The question for Mg3ZnSi2O8 (R-3m) is this: at which biaxial strain in the (0001) plane does its density come to 3.90 g/cm³, within 0.01 g/cm³? Calculations with rigid-ion Morse in LAMMPS will tell us. Here the choice is limited: a run can be performed at 0, +0.8, +1.6 and +2.4 %, and at no other setting.

At 0 %, the first calculation gives a value of 3.98 g/cm³. We know that stretching a crystal usually lowers its density. With the current value too high, this points us toward +0.8 %, and the run there gives 3.94 g/cm³. Fitting a straight line to the last two points, we expect the target at about +1.60 %, so the next run is at +1.6 %, the nearest available setting. It yields 3.90 g/cm³. The result therefore lies close enough to the target of 3.90 g/cm³, and we stop after three runs.